Using PET-OMat-S in UPET, we calculate the longitudinal speed of sound of 10 crystals that contain silicon one by one until we find a value within 0.08 km/s of 6.49 km/s.

For each candidate we already have the volume per atom from previous calculations, as listed here:

| candidate | volume per atom (Å³) |
|---|---|
| Si5Ge3 (Amm2) | 21.526 |
| CoNiRu2Si8 (P2/m) | 14.184 |
| Pt3Si2 (Cmcm) | 15.228 |
| VCoSi (P-62m) | 12.111 |
| Mg6SiGeSn (Imm2) | 23.179 |
| TiCo6Si2Ge4 (P-6m2) | 12.550 |
| TiIrSi2 (Pmmm) | 13.874 |
| Ta2SiN (P4/mmm) | 14.046 |
| Hf2SiGeO8 (Cmm2) | 10.731 |
| VMoSi2Ge2 (Aem2) | 14.168 |

Earlier results for crystals that contain silicon show that those with a larger volume per atom mostly have a lower longitudinal speed of sound. We use this to guide the choice of the next candidate.

1. Starting with Ta2SiN, we obtain 5.32 km/s.
2. To bring the value up toward the target, we try a smaller volume per atom. VCoSi, at 12.111 Å³, gives 7.19 km/s.
3. The last two results, joined by a straight line, indicate a volume per atom of about 12.835 Å³. The next candidate is therefore TiCo6Si2Ge4, whose volume per atom of 12.550 Å³ is closest, and the calculation gives 6.51 km/s.

That meets the requirement, and this crystal is the one the search was after. The search took three runs.